**Finding a crystal with a chosen effective hole mass among crystals of space group Cm**

Which of these 17 crystals of space group Cm has an effective hole mass of 1.53 mₑ, within 0.09 mₑ? We find out by running PBE in CP2K 2026.2 on one candidate at a time. Earlier calculations already give the band gap of each candidate, so we list them here.

```
candidate     band gap (eV)
Zn6CdHgSe8             0.37
NaLuC4                 2.38
TiSiN2O                2.04
Zn4CdTe2Se2S           0.70
Ba4Cu2Se3O3            0.34
Sc2GaInO6              2.61
CaMg2CdS4              2.34
Al3InO6                1.23
Al2AsP                 1.56
Al5AsP3N               0.34
Ge4SN4O                2.11
MgZnCdO3               0.88
AlGaIn2P4              1.05
YScAl8In2N12           2.53
Al2InN3                1.61
Al3Ga3Sb2As4           0.42
ScAl2GaB2N6            2.75
```

We lean on a trend from earlier results. In crystals of space group Cm, the ones with a larger band gap mostly show a larger effective hole mass, and that tells us where to look.

We begin with Al2InN3 and get 0.63 mₑ.

That lands too low. We choose CaMg2CdS4, which has a larger band gap of 2.34 eV, and get 1.59 mₑ.

This crystal fits 1.53 mₑ, and the search ends here after two runs.